# Dependence of the mean nearest-neighbour distance of Ta2Si (I4/mcm) on pressure

Calculations with r2SCAN in the unnamed plane-wave code are used to identify the pressure that brings the mean nearest-neighbour distance of Ta2Si (I4/mcm) to 2.545 Å, within 0.003 Å. Only the settings 0, 4, 8, 12 and 16 GPa are accessible to calculation.

An initial calculation at 0 GPa yields 2.595 Å. The result so far is too high. The relation that pressure usually brings the atoms closer together determines the side on which the search continues, and the calculation at 8 GPa yields 2.567 Å. The last two runs, joined by a straight line, indicate the target at roughly 14.3 GPa. The closest setting that can be used is 16 GPa, where the result is 2.543 Å. This value lies within the tolerance, and the search concludes.